### Searching crystals of space group P1 for a desired band gap

Using r2SCAN in the unnamed code, we went through 10 crystals of space group P1 one candidate at a time, looking for one with a band gap of 1.809 eV, within 0.100 eV.

Each candidate's formation energy is already available from earlier calculations, and we list these values here.

| candidate | formation energy (eV/atom) |
|---|---|
| Sr4Ca2Li3Pt3 | -0.53 |
| Ti3GeN4O2 | -1.66 |
| GeSnSeS3 | -0.41 |
| ZnCu2GeTeSe3 | -0.37 |
| CaCuAuSn2 | -0.41 |
| Al8Ag3Au4Pt | -0.34 |
| LuYAl6O12 | -3.32 |
| Al3Ga2InAs6 | -0.53 |
| Ge3SnSe2S6 | -0.40 |
| Y2Ga9InN12 | -0.69 |

Among crystals of space group P1, a higher formation energy has mostly gone together with a smaller band gap in earlier results. This trend guides which candidate we try next.

First in line is LuYAl6O12. Its band gap is 4.764 eV.

Since the value is too high, the next candidate should have a higher formation energy. We chose Ti3GeN4O2, with -1.66 eV/atom, and found 2.647 eV.

From a linear estimate based on the last two results, the target corresponds to a formation energy near -1.00 eV/atom. The closest remaining candidate is Y2Ga9InN12 (-0.69 eV/atom), which yields 1.798 eV.

This meets the target of 1.809 eV within the tolerance, so the search ends with this crystal.